For SnSiO4 (Cmmm), the shear strain between [100] and [001] was sought at which the calculated minimum optical phonon frequency equals 134.9 cm⁻¹ within 0.9 cm⁻¹. All runs used PBE in CP2K. At 0, +1.8, +3.6 and +5.4 %, and at no other setting, runs could be performed.

At 0 %, the initial value is 153.0 cm⁻¹. The first run was made at one end of the available range, and its result was too high. Only settings on one side of it therefore remain, and the next run uses +3.6 %, which gives 141.4 cm⁻¹. Joining the last two runs by a straight line gives an estimate of about +5.6 %, and the closest setting that can be used, +5.4 %, gives 135.0 cm⁻¹. The result meets the target of 134.9 cm⁻¹ within the tolerance, which ends the search.

In the table that follows, each run mentioned above appears in the order in which it was performed.

\begin{tabular}{lr}
\hline
strain (\%) & min. optical phonon at Γ (cm⁻¹) \\
\hline
0 & 153.0 \\
3.6 & 141.4 \\
5.4 & 135.0 \\
\hline
\end{tabular}